## Screening of films that contain selenium for a chosen value of the electron affinity

Among 12 films that contain selenium, I look for an electron affinity of 3.97 eV within 0.05 eV. Each candidate is calculated in turn with r2SCAN in the unnamed plane-wave code.

Earlier calculations give the band gap for each candidate, as summarised below.

| candidate | crystal structure | film | band gap (eV) |
|---|---|---|---|
| Zn4CdTeSe4(100) | Imm2 | 8.2 Å | 2.014 |
| Zn4TeSe2S(100) | I-42m | 14.2 Å | 1.032 |
| InHgPSe(11-20) | R3m | 6.3 Å | 1.336 |
| CuGeAsSe(11-20) | R3m | 7.9 Å | 0.385 |
| ZnSe(11-20) | wurtzite | 4.0 Å | 3.245 |
| AlAgSe2(110) | I-42d | 8.5 Å | 2.186 |
| Zn4HgTe2Se3(11-20) | R3m | 6.2 Å | 1.872 |
| AgSbSe(010) | Pnma | 6.4 Å | 0.985 |
| ZnAl4As4Se(11-20) | R3m | 4.0 Å | 2.365 |
| ZnHgSe2(100) | Pna2_1 | 3.6 Å | 1.741 |
| ThSeO(100) | P4/nmm | 10.0 Å | 1.835 |
| Pb2SeS(110) | P2/m | 11.0 Å | 0.985 |

For films that contain selenium, earlier results indicate that the electron affinity is mostly smaller where the band gap is larger. This guides my choice. A first calculation for Zn4CdTeSe4(100) yields 3.67 eV. Too low. A crystal with a smaller band gap comes next, namely ZnHgSe2(100) at 1.741 eV, which gives 4.00 eV. This crystal matches the target of 3.97 eV within the tolerance, so it is the one I was looking for. The search took two runs.